The question here is at which pressure the basal-plane lattice thermal conductivity at 300 K of ZnO (wurtzite) reaches 42.3 W/(m K), within 0.4 W/(m K). I answered it with PBEsol calculations in VASP 6.6.1. I could run the calculations only at the following settings: 0, 2.5, 5 and 7.5 GPa.

At 0 GPa, the first calculation yielded 44.1 W/(m K). Since the first result, taken at the outermost setting, was too high, only one direction was left to explore. The next run used 2.5 GPa and returned 43.1 W/(m K). A straight line through the last two runs reaches the target at about 4.5 GPa. The nearest available setting is 5 GPa, and it gave 41.1 W/(m K). This search found no suitable setting. For the neighbouring settings 2.5 GPa and 5 GPa, the results lie on either side of 42.3 W/(m K), each outside the tolerance. I take 2.5 GPa, at 43.1 W/(m K), as the closest, and linear interpolation suggests about 3.5 GPa.